Finding the pressure that gives NiCu7 (Cmmm) a wanted lattice parameter a

The question is which pressure gives NiCu7 (Cmmm) a lattice parameter a of 4.94 Å, to within 0.01 Å, and it is answered by EAM calculations in LAMMPS. Here the available settings are 0, 4, 8, 12 and 16 GPa, and results exist for no others.

The first run, at 0 GPa, gives 5.10 Å. As the value we have is too high, we use the fact that pressure usually shortens the lattice parameters to decide where to go next. This points to 4 GPa, for which the calculation gives 5.05 Å. Drawing a straight line through the last two results, we expect the target near 12.8 GPa. We therefore run at 12 GPa, the closest available setting, and obtain 4.97 Å. A straight line through the last two runs reaches the target at about 15.0 GPa. The nearest available setting is 16 GPa, which gives 4.94 Å. The result agrees with 4.94 Å to within the tolerance, and no further runs are needed.